The aim is to find the share of Ta replaced by Bi at which the density of states near the Fermi level of Ta3CN2 (Amm2) reaches 0.33 states/eV per atom, within 0.01 states/eV per atom. This is determined by calculations with PBEsol in CP2K. The runs are restricted to the settings 0, 5.56, 8.33 and 16.67 %.

The search was started at 5.56 %, where a value of 0.28 states/eV per atom was obtained. As the result lies below the target and the trend is not yet known, a second point was calculated at 8.33 %, with the result 0.29 states/eV per atom.

Joining the last two results by a straight line puts the target at roughly 19.4 %. At 16.67 %, the nearest available setting, the result was 0.33 states/eV per atom. With this result inside the tolerance, the search was concluded after three runs.

All runs described above are listed in the following table in the order in which they were carried out.

| share replaced (%) | DOS within 0.4 eV of the Fermi level (states/eV per atom) |
|---|---|
| 5.56 | 0.28 |
| 8.33 | 0.29 |
| 16.67 | 0.33 |